For GaAl3N4 (P-4m2) we are looking for the strain along [001] under uniaxial stress that gives a volume per atom of 10.731 Å³, with a tolerance of 0.005 Å³. The calculations use PBEsol in VASP. The list of possible settings is short: 0, +1, +2 and +3 %. Nothing outside that list can be run.

At 0 %, our first calculation comes out at 10.699 Å³.

The value so far is too low. We know that stretching a crystal usually gives it more volume, so the next setting should be on the side this points to. That is +1 %, and it gives 10.731 Å³.

Close enough, so no further runs are needed.